The search looks among 11 films with (010) faces for one with a surface energy of 1.07 J/m², within 0.03 J/m². Each candidate is calculated in turn with PET-MAD-S 1.6+D3(BJ) in UPET. Earlier calculations give the mean nearest-neighbour distance of each candidate. The table below lists them.

```
candidate          crystal structure    film  mean nearest-neighbour distance (Å)
CaF2(010)                       Pnma   5.5 Å                                2.203
BaGa2As2(010)                 P2_1/c  15.2 Å                                2.594
Ag2GeS3(010)                  Cmc2_1   7.0 Å                                2.268
Ga3AsP2(010)                    Imm2  17.5 Å                                2.354
Zn3SeS2(010)                    Imm2  11.6 Å                                2.305
Sr3P4(010)                      Fdd2   8.6 Å                                2.580
CsGeBr2Cl(010)                    Cm   4.0 Å                                2.658
AlGa3P2N2(010)                    Cm   8.8 Å                                2.004
Cd5HgS6(010)                      Cm  18.9 Å                                2.503
Al2GaBSb2As2(010)                 Cm   4.0 Å                                2.265
LaNbO4(010)                     C2/c   5.7 Å                                1.929
```

Among films with (010) faces, a larger mean nearest-neighbour distance mostly goes with a lower surface energy, according to earlier results. The search made use of this.

1. The search begins with Cd5HgS6(010), which gives 0.58 J/m².
2. This falls short of the target. CaF2(010) is chosen next, since its mean nearest-neighbour distance of 2.203 Å is smaller. The result is 0.90 J/m².
3. A straight line through the last two results puts the target at a mean nearest-neighbour distance of about 2.044 Å. Of the remaining candidates, AlGa3P2N2(010) comes nearest, with 2.004 Å. It gives 1.08 J/m².

This is the crystal that was looked for. No further crystals were checked.